**Biaxial strain in the (0001) plane needed for the target volume per atom of NbMoS4 (P-6m2)**

The task is to find the biaxial strain in the (0001) plane giving NbMoS4 (P-6m2) a volume per atom of 18.92 Å³, to within 0.07 Å³. Runs are done with PBE+D3(BJ) in the unnamed code. At present, runs can be done only at 0, +1.5, +3 and +4.5 %.

Starting at +4.5 % gives 19.40 Å³.

It is known that stretching a crystal usually gives it more volume. With the value too high, the next setting is +3 %, and it gives 18.95 Å³. The result meets the target of 18.92 Å³ within tolerance, and the search is complete.